Adjusting pressure to reach a target lattice parameter c in BaPd2P2 (P4/mmm)

The aim is to find the pressure that brings the lattice parameter c of BaPd2P2 (P4/mmm) to 5.8564 Å, to within 0.0070 Å. Each run is a calculation with CHGNet 0.3.0 in the chgnet package. Calculations are available only at 0, 0.5, 1 and 2 GPa.

A first run at 2 GPa yields 5.7543 Å.

So far the value is too low. It is known that pressure usually shortens the lattice parameters, and this points to 1 GPa as the next setting. The calculation there gives 5.8218 Å.

The last two runs, joined by a straight line, point to about 0.49 GPa. The nearest setting on offer is 0.5 GPa. It gives 5.8599 Å.

The target is reached within the tolerance, and the search finishes here.